PBEsol calculations in VASP 6.6.1 are run on 10 crystals of space group Pmm2, one at a time, until one shows a Debye temperature of 322.13 K within 10.00 K. Earlier calculations give the mean nearest-neighbour distance of each candidate:

| candidate | mean nearest-neighbour distance (Å) |
|---|---|
| AlIn3Sb4 | 2.746 |
| CaMgAsBr | 2.672 |
| In4As3P | 2.595 |
| Mg2ZnHgTe3S | 2.583 |
| Hg4Te3S | 2.690 |
| SiGe2Sn | 2.487 |
| PdIrSi2 | 2.444 |
| GaBAsP | 2.138 |
| In4Sb3P | 2.690 |
| AlNiCuRh | 2.529 |

Earlier calculations on crystals of space group Pmm2 show mean nearest-neighbour distances and Debye temperatures mostly moving in opposite directions: a larger mean nearest-neighbour distance tends to come with a lower Debye temperature. The search relies on this.

For CaMgAsBr, the first candidate, the calculated Debye temperature is 136.04 K.

To raise the value, the next choice has a smaller mean nearest-neighbour distance: PdIrSi2, with 2.444 Å, giving 392.94 K.

By a linear estimate, the target corresponds to a mean nearest-neighbour distance of about 2.507 Å. The next candidate is SiGe2Sn, nearest at 2.487 Å, which gives 325.65 K.

This crystal is the one that was looked for, so the search ends after three runs.